**A search of crystals of space group Cm for a given minimum optical phonon frequency**

Which of the 16 crystals of space group Cm has a minimum optical phonon frequency of 84.14 cm⁻¹? A result within 3.00 cm⁻¹ is accepted, and the minimum optical phonon frequency is obtained for each candidate separately from PBEsol calculations in VASP 6.6.1.

Below, each candidate is listed together with its known mean atomic mass.

```
candidate     mean atomic mass (u)
Al2GaIn2As5                   72.8
Cd2MoSiO7                     41.9
InBN2                         38.4
Al2In3SbP4                    64.4
KPTeH2O3                      31.0
Mg6Te5Se                      71.9
Al2Ga3Sb3As2                  77.8
Sc2AlInN4                     36.0
KLaC2O6                       29.8
Al2InSb2As                    81.2
MgIn2Sb                       93.9
Ga4Sb2AsP                     78.5
ZrHfGe2O8                     45.2
Al5InAs3P3                    47.3
Ga2Se2S                       65.9
Ga4InP5                       54.9
```

Earlier results for crystals of space group Cm show that those with a higher mean atomic mass mostly have a lower minimum optical phonon frequency. This is used to guide the choice of the next candidate.

Ga2Se2S is calculated first. The result is 43.52 cm⁻¹. As the result is too low, Sc2AlInN4 is taken next, its mean atomic mass of 36.0 u being lower. The calculation gives 149.51 cm⁻¹. If the last two results are joined by a straight line, the target corresponds to a mean atomic mass of roughly 54.4 u. Among those not yet calculated, Ga4InP5 (54.9 u) is nearest, and the result is 65.49 cm⁻¹. A straight line through the last two results puts the target at a mean atomic mass of about 50.7 u. Of the remaining candidates, Al5InAs3P3 comes nearest (47.3 u), and it gives 71.14 cm⁻¹. This is too low, so a crystal with a lower mean atomic mass is taken next: InBN2, whose mean atomic mass is 38.4 u. It gives 82.82 cm⁻¹. This crystal is therefore the one sought, and the search is ended.